# Finding the biaxial strain in the (0001) plane that sets the density of InAgO2 (R-3m)

We ask at which biaxial strain in the (0001) plane the density of InAgO2 (R-3m) reaches 7.30 g/cm³, within 0.01 g/cm³. PBEsol calculations in GPAW 26.7.0 answer this. Calculations are available only at -0.5, 0, +0.5 and +1 %.

The search begins at +1 %, with a result of 7.14 g/cm³. Because stretching a crystal usually lowers its density, a result that is too low points to +0.5 %. That setting gives 7.19 g/cm³. The last two runs suggest, by a straight line, about −0.60 %. The closest setting we can use is −0.5 %. It yields 7.29 g/cm³. The target is reached within the tolerance. In total, three runs were made.